## Which of the crystals that contain germanium has the wanted band gap

The aim is to find, among 11 crystals that contain germanium, one with a band gap of 5.7 eV, within a tolerance of 0.2 eV. The calculations use revPBE in SIESTA and are done one candidate at a time. The structures used here are not relaxed with the same method. They were relaxed earlier with PBEsol. The mean atomic mass of each candidate is already known and is listed below.

```
candidate,structure,mean atomic mass (u)
PdPt5Ge3,Amm2,144.41
Si4GeC,Imm2,32.83
Ge2SiN4,R3m,32.77
GeO2,P6_222,34.88
Ge3Sn3N8,R-3m,49.01
CdGeP2,I-42d,61.75
Si3GeC2,Imm2,30.15
Si3GeO8,P-4,23.74
MnNiPdGe,F-43m,73.17
Si3GeO8,Cmmm,23.74
Pd3Pt3Si2Ge,Amm2,114.81
```

Among crystals that contain germanium, a higher mean atomic mass has mostly gone with a smaller band gap in earlier results. We use this to pick the next candidate.

The search begins with Si3GeC2, and the result is 0.0 eV. Too low. Moving to a lower mean atomic mass, the search takes Si3GeO8 (P-4), at 23.74 u, which returns 5.8 eV. The search therefore ends with this crystal.